Screening bismuth-doped crystals by change in volume per atom

The task is to find, among 9 bismuth-doped crystals, one with a change in volume per atom of 2.75 % within 0.20 %. Candidates are calculated one after another using PBEsol in the unnamed plane-wave code.

Earlier calculations give the distance to the site's neighbours of each candidate, as listed in the table below.

```
candidate   crystal structure                      defect  mean distance to neighbours (Å)
Nb2WCN2                  Amm2  Bi-doped, cell of 30 atoms                             2.43
TiV3O8                   C2/m  Bi-doped, cell of 36 atoms                             2.25
ZrO2                   P2_1/c  Bi-doped, cell of 48 atoms                             2.26
MgZnCd2Te4               Amm2  Bi-doped, cell of 32 atoms                             2.80
Cu2GeS3                  Imm2  Bi-doped, cell of 30 atoms                             2.65
Cu2O                    Pn-3m  Bi-doped, cell of 24 atoms                             2.33
Mg3Zn2O5                 R-3m  Bi-doped, cell of 70 atoms                             2.32
In2SbAs                  P3m1  Bi-doped, cell of 36 atoms                             2.85
Rb2SnCl6                Fm-3m  Bi-doped, cell of 36 atoms                             2.59
```

For bismuth-doped crystals, previous calculations suggest that as the distance to the site's neighbours rises, the change in volume per atom tends to fall. We choose the next candidate on that basis.

1. We start with Bi-doped Cu2O. Its change in volume per atom is calculated to be 5.94 %.
2. Since the value is too high, we try Bi-doped MgZnCd2Te4, whose distance to the site's neighbours is larger at 2.80 Å. The result is 0.45 %.
3. From a straight line through the two most recent results, we need a distance to the site's neighbours of about 2.60 Å. Bi-doped Rb2SnCl6, with 2.59 Å, is the closest of the remaining candidates and gives 1.25 %.
4. The value lies below the target, and the next choice is therefore Bi-doped Nb2WCN2, with a smaller distance to the site's neighbours of 2.43 Å. Its result is 2.65 %.

This is the crystal we were looking for, so the search stops here.